There are 15 candidates, all of them crystals of space group Aem2. We want one with a formation energy of -0.2202 eV/atom, accurate to 0.0200 eV/atom. The calculations use PBEsol, run in VASP. For each candidate, the volume per atom is known from earlier work. We list them here.

| candidate | volume per atom (Å³) |
|---|---|
| MgZnSnSe4 | 26.40 |
| In2CdSe4 | 28.21 |
| LaLuMgO4 | 12.68 |
| AlGaInBiSb4 | 33.63 |
| ZnCdSiTe4 | 31.26 |
| Hf3TaSiGe | 17.74 |
| Hf3TaSiC | 15.64 |
| CuAgHgGeSe4 | 24.46 |
| GaAuTeS | 24.98 |
| Ti2Si3Ge | 14.43 |
| ZnCd2HgSe2S2 | 25.08 |
| Cu2HgSnTe4 | 29.51 |
| Al4SbAs2P | 23.71 |
| GaInHgTe4 | 32.65 |
| Ga2HgS4 | 22.13 |

Earlier results give us a guide for crystals of space group Aem2. The volume per atom and the formation energy mostly rise together in them. So a larger volume per atom points to a higher formation energy.

The search begins with Hf3TaSiC, which gives -0.4637 eV/atom. That value is too low. A larger volume per atom should help, so we try Hf3TaSiGe (17.74 Å³). The result is -0.6977 eV/atom. For Hf3TaSiGe, the value went the wrong way. So the volume per atom does not fully determine the outcome. The search goes on. We are below the target. We therefore move to a larger volume per atom. The candidate Al4SbAs2P has 23.71 Å³ and gives -0.3579 eV/atom. We draw a straight line through the last two results. It reaches the target near a volume per atom of 26.13 Å³. The closest candidate left is MgZnSnSe4 (26.40 Å³), which gives -0.6444 eV/atom. The rule of thumb fails for MgZnSnSe4. Its result lies further from the target. The volume per atom is only a rough guide, and we continue. We are below the target. We therefore move to a larger volume per atom. The candidate ZnCdSiTe4 has 31.26 Å³ and gives -0.2128 eV/atom. The result agrees with the target -0.2202 eV/atom within the tolerance. The search ends with this crystal after five runs.